It is to be determined at which strain along [0001] under uniaxial stress a volume per atom of 23.02 Å³ ± 0.03 Å³ is obtained for GaInS2 (P-6m2). PBE+D3(BJ) calculations are run in VASP for this. The runs are restricted to -3.6, -2.4, -1.2 and 0 %.

A starting run at 0 % yields 23.66 Å³. Because stretching a crystal usually gives it more volume, a value that is too high indicates on which side the next setting should lie. The setting -2.4 % was taken and yielded 23.22 Å³.

About -3.5 % is obtained as a linear estimate from the last two runs. -3.6 % is the nearest setting available, and 23.02 Å³ is found there. With this, the target of 23.02 Å³ is met within the tolerance, and the search is ended.